## GaAlSb2 (Cm): reaching a set band gap by adjusting shear strain between [100] and [010]

The aim of this search is the shear strain between [100] and [010] that brings the band gap of GaAlSb2 (Cm) to 0.27 eV within 0.01 eV. All runs use vdW-DF-cx in SIESTA 5.4.2. The starting point was a set of structures relaxed earlier with PBE. For this question I am limited to the settings 0, +2.25, +4.5 and +6.75 %, and I cannot place runs between them.

At 0 % I get 0.48 eV. Since the first value, taken at one end of the available settings, was too high, the remaining candidates all lie on a single side. Next comes +2.25 %, and it gives 0.41 eV. From a straight line through the two most recent points, the target should be near +6.7 %. Running at +6.75 %, the closest available setting, gives 0.27 eV. Since this is within the tolerance, no further runs were needed.